Adjusting share of O replaced by S to reach a target band gap in Y2O3 (Pbcn)

Calculations at the PBEsol level in the unnamed code are used here to find at which share of O replaced by S the band gap of Y2O3 (Pbcn) equals 2.1 eV, within 0.1 eV. At present, the calculations can be carried out at 0, 16.7, 50, 83.3 and 100 % only.

The first run, at 50 %, gives 2.5 eV. As the value is above the target and the direction is not yet known, a run at 16.7 % follows. The result is 3.0 eV. Next, 83.3 % is chosen as the setting nearest to 77 %, where a straight line through the last two runs meets the target. It gives 2.2 eV. That is close enough to 2.1 eV, and the search stops after three runs.